## Matching a wanted change in volume per atom within a set of copper-doped crystals that contain oxygen

The target is a change in volume per atom of -0.58 %, within 0.03 %. There are 11 copper-doped crystals that contain oxygen to choose from. Each is calculated in turn with MACE-MPA-0+D3(BJ) in MACE 0.3.16. We start from known values of the distance to the site's neighbours. Earlier calculations give them for all candidates, as listed below.

```
candidate,crystal structure,defect,mean distance to neighbours (Å)
ZnBe3SeO3,Pm,"Cu-doped, cell of 32 atoms",2.1480
MgZn2O3,R3,"Cu-doped, cell of 24 atoms",2.0065
HgO,Pnma,"Cu-doped, cell of 32 atoms",1.8973
ZnGeO3,R-3,"Cu-doped, cell of 40 atoms",2.0290
Mg3Zn2O5,R-3m,"Cu-doped, cell of 40 atoms",2.1509
SrTiO3,cubic perovskite,"Cu-doped, cell of 35 atoms",1.9602
Ba2MgWO6,Fm-3m,"Cu-doped, cell of 40 atoms",2.1341
Mg2ZnO3,P-3m1,"Cu-doped, cell of 54 atoms",2.2003
ZnAg2SiO4,Pc,"Cu-doped, cell of 32 atoms",2.0138
MgZnO2,R3m,"Cu-doped, cell of 32 atoms",2.0034
HfTiPb2O6,I4mm,"Cu-doped, cell of 40 atoms",2.4452
```

Among copper-doped crystals that contain oxygen, a larger distance to the site's neighbours mostly goes with a larger change in volume per atom. This follows from earlier results and guides the search. For Cu-doped Ba2MgWO6, the first candidate, the calculated change in volume per atom is 0.06 %. This is too high, so the next candidate has a smaller distance to the site's neighbours: Cu-doped ZnGeO3, with 2.0290 Å. It gives -0.11 %. The value exceeds the target. Cu-doped SrTiO3, whose distance to the site's neighbours is smaller at 1.9602 Å, is calculated next. It gives -0.56 %. This crystal is the one we looked for. The search ends here.